We have 12 films with (100) faces. We want one with a work function of 4.419 eV, give or take 0.050 eV. Each candidate is calculated separately with PBE in GPAW.

Before we start, let us look at what is known. Earlier calculations provide the mean nearest-neighbour distance of each candidate. The table lists them.

```
candidate	crystal structure	film	mean nearest-neighbour distance (Å)
Rh2SiGe(100)	Pmn2_1	6.4 Å	2.38
TiCu(100)	P4/nmm	9.4 Å	2.58
Ni2SiGe(100)	Pmn2_1	3.4 Å	2.23
Co3Ni2Si10(100)	C2/m	11.0 Å	2.30
Al3In(100)	I4/mmm	4.2 Å	2.90
Mn2GaSi(100)	Pmn2_1	3.8 Å	2.45
NbV(100)	Cmmm	8.0 Å	2.58
Cu3Sn(100)	Pmmn	4.3 Å	2.63
ZrTe(100)	Pnma	3.7 Å	2.89
TaAsP(100)	C2/m	8.0 Å	2.52
MnP(100)	Pnma	5.2 Å	2.31
TiW4(100)	C2/m	19.4 Å	2.67
```

Here is a useful pattern from earlier results. Among films with (100) faces, the work function is mostly smaller when the mean nearest-neighbour distance is larger. This guides the search.

Our first choice is MnP(100). For it we obtain 4.826 eV.

The value lies above the target. The next candidate should have a larger mean nearest-neighbour distance. TaAsP(100) has 2.52 Å, and it gives 4.908 eV.

Here the rule of thumb fails. TaAsP(100) moved us away from the target. The mean nearest-neighbour distance does not explain everything. We continue. With the value above the target, we turned to ZrTe(100), whose mean nearest-neighbour distance is larger at 2.89 Å, giving 4.347 eV.

The value lies below the target. The next candidate should have a smaller mean nearest-neighbour distance. TiW4(100) has 2.67 Å, and it gives 4.435 eV.

This crystal is the one we wanted. The search ends after four runs.